We have 10 crystals that contain zirconium and want the one whose effective electron mass is 0.44 mₑ, give or take 0.02 mₑ. Each candidate is calculated separately with PBE in SIESTA.

For each candidate, the minimum direct gap is known from earlier work. The table lists them.

```
candidate,minimum direct gap (eV)
ZrHfSnO6 (P3m1),2.944
ZrSnPb2O6 (Pmm2),2.010
BaZrHfPbO6 (Pmm2),3.642
ZrSnPb2O6 (P4mm),2.288
BaZrO3 (cubic perovskite),3.325
Ba3Zr2S7 (I4/mmm),0.757
ZrTiSn2O6 (P4mm),2.143
ZrHf2TiO8 (P-4m2),2.310
Sr3Zr2HfO9 (P4/mmm),3.631
ZrHf2SiSe8 (Cm),0.643
```

Looking at earlier results for crystals that contain zirconium, the ones with a larger minimum direct gap mostly show a larger effective electron mass, so the minimum direct gap serves as a guide in the choice. For ZrHfSnO6, the first one tried, the effective electron mass is 0.66 mₑ. That is too high, so the next candidate should have a smaller minimum direct gap: ZrTiSn2O6, with 2.143 eV. It gives 0.99 mₑ. Contrary to the rule of thumb, ZrTiSn2O6 ends up further from the target, so other things besides the minimum direct gap matter. To bring the value down, the next candidate needs a smaller minimum direct gap. That is Ba3Zr2S7, with 0.757 eV, which gives 0.25 mₑ. Too low. A larger minimum direct gap should help, so ZrSnPb2O6 (Pmm2) is next, with a minimum direct gap of 2.010 eV, and it gives 0.46 mₑ. So this crystal is the one, found after four runs.